The aim is to find the uniaxial strain along z at which the volume per atom of ZnS (wurtzite) reaches 20.65 Å³, within 0.03 Å³. Calculations with PBE in the unnamed plane-wave code answer this. Only the settings 0, +0.6, +1.2, +1.8, +2.4 and +3 % are accessible in the calculations.

The first run, at 0 %, gives 20.18 Å³. The last result was too low. The correction follows from the fact that stretching a crystal usually gives it more volume. The next run was made at +1.8 %. This gave 20.55 Å³. A linear estimate puts the target at roughly +2.29 %. The nearest setting, +2.4 %, gives 20.67 Å³. This value is within the tolerance. The search ends after three runs.